The question is at which biaxial strain in the (10-10) plane the band gap of Ca2TeSe (R-3m) reaches 2.30 eV, within 0.01 eV. I answered it with calculations using HSE06@PBE in GPAW 26.7.0. For the structures themselves, a prior relaxation with PBE was used. The available runs are at -3, -2, -1 and 0 %, and computing at any other setting was not possible.

I began at 0 % and got 2.51 eV. With the first run at the end of the range already too high, the search could only move one way. Running -2 % gave 2.38 eV. Linearly, the last two runs point to about -3.2 %. I used -3 %, the nearest setting, and got 2.30 eV. Close enough: the result is within tolerance, and three runs were needed in total.

Here are all the runs described above, in the order I made them:

| strain (%) | band gap (eV) |
|---|---|
| 0 | 2.51 |
| -2 | 2.38 |
| -3 | 2.30 |